We look among 13 crystals that contain tellurium for one with a band gap of 1.22 eV, within 0.09 eV. The band gap is calculated with HSE06 in PySCF 2.15.1, one candidate after another. The atomic positions and cell shapes had already been relaxed with PBEsol before the present calculations. The mean atomic mass of each candidate is already known and is listed in the table below.

\begin{tabular}{lr}
\hline
candidate & mean atomic mass (u) \\
\hline
ZnHg3Te4 (P-43m) & 147.19 \\
Pb2TeSe (P-4m2) & 155.24 \\
Cd3Te2Se (I-4m2) & 111.90 \\
AlCuTe2 (I-42d) & 86.43 \\
CaTe (rock salt) & 83.84 \\
Hg4Te3S (P-43m) & 152.15 \\
Cd3HgTe4 (P-43m) & 131.03 \\
Hg4Te3Se (P-43m) & 158.02 \\
Cd4TeSe2S (P3m1) & 95.91 \\
Sr4Te3Se (Pm-3m) & 101.53 \\
ZnCdHgTe3 (P3m1) & 126.86 \\
CdHgTeS (P3m1) & 118.16 \\
B2Te5 (I4/m) & 94.23 \\
\hline
\end{tabular}

Among crystals that contain tellurium, a higher mean atomic mass mostly goes with a smaller band gap, as earlier results show. This tells us which candidates to try first.

The first candidate is CaTe. Its band gap is 2.28 eV. Since the value is too high, we choose CdHgTeS, which has a higher mean atomic mass of 118.16 u. The calculation yields 0.00 eV. Drawing a straight line through the last two results, we expect the target near a mean atomic mass of 99.80 u. The closest remaining candidate is Sr4Te3Se (101.53 u), which yields 2.64 eV. The linear estimate from the last two results is a mean atomic mass of about 110.47 u. Among the remaining crystals, Cd3Te2Se, with 111.90 u, is nearest, and its value is 1.21 eV. With this value inside the tolerance, the search is complete after four runs, and this crystal is the one sought.